We look for a crystal among 9 crystals that contain tantalum with a formation energy of -0.46 eV/atom. A deviation of up to 0.08 eV/atom is accepted. Each candidate is calculated separately with SIESTA at the AM05 level.

We list the mean atomic mass of each candidate, which is already known.

<table>
<tr><th>candidate</th><th>mean atomic mass (u)</th></tr>
<tr><td>Li2TaSbO6 (R-3)</td><td>41.26</td></tr>
<tr><td>Ta3MoN2 (P3m1)</td><td>111.14</td></tr>
<tr><td>TaPO (P2_1/c)</td><td>75.97</td></tr>
<tr><td>TaNb (Cmme)</td><td>136.93</td></tr>
<tr><td>HfTi2TaN4 (P2/m)</td><td>63.90</td></tr>
<tr><td>ZrTaN2 (C2/m)</td><td>75.05</td></tr>
<tr><td>TiTa3Zn2Si2 (Fmm2)</td><td>97.21</td></tr>
<tr><td>Ta2NbWGe8 (Pmmm)</td><td>101.64</td></tr>
<tr><td>Ba2TaAlO6 (P4/mmm)</td><td>57.86</td></tr>
</table>

Earlier results for crystals that contain tantalum show a trend. Those with a higher mean atomic mass mostly have a higher formation energy. We use this to guide the choice.

Candidate 1 is ZrTaN2. It gives -1.72 eV/atom. The value falls short. Ta3MoN2 has a higher mean atomic mass, namely 111.14 u. We calculate it and get -0.85 eV/atom. The last two results suggest, by a straight line, a mean atomic mass of about 127.32 u. Among those left, TaNb is nearest with 136.93 u. It yields 0.00 eV/atom. The search has stopped without a match. Going by the results so far and the search rule, the wanted crystal should have a mean atomic mass between 111.14 u and 136.93 u. None of the untried candidates falls in that range. The closest result was Ta3MoN2's, at -0.85 eV/atom.